For CoNi2Si6 (Immm), the question is which biaxial strain in the (001) plane brings the mean nearest-neighbour distance to 2.316 Å within 0.001 Å. Calculations with PBEsol in VASP were used to find out. Only a fixed set of settings was available for the calculations, namely 0, +0.75, +1.5 and +2.25 %, so the answer has to be one of these.

I started at 0 %, which gives 2.302 Å.

It is known that stretching a crystal usually moves its atoms apart. As the result up to this point was too low, this pointed towards +0.75 %, which gave 2.307 Å.

A straight line through the last two runs reaches the target at about +2.10 %. The nearest available setting is +2.25 %, which gives 2.316 Å.

As this falls within the tolerance, no further runs were needed.